Goal: find the biaxial strain in the (0001) plane at which the strain normal to the plane of SnPbSeS (R3m) equals 1.77 % to within 0.30 %. Method: PET-MAD-S 1.6 calculations in UPET. For this question, the set of allowed settings is fixed: -2, -1, +1 and +2 %.

We start at +1 %. The result is −1.14 %. At this point the result is too low. It is known that a crystal that is stretched in a plane usually gets thinner across it. Applying this, the next setting is −1 %, and the run gives 1.17 %. The direction was right, but the step was too small. A run at −2 %, further in the same direction, gives 2.84 %. Settings −2 % and −1 % bracket the target of 1.77 %, yet both results lie outside the tolerance, and no setting exists between them. The best available result is therefore 1.17 %, obtained with −1 %. Drawing a straight line between the two results gives about −1.4 % as the point where the target would be reached.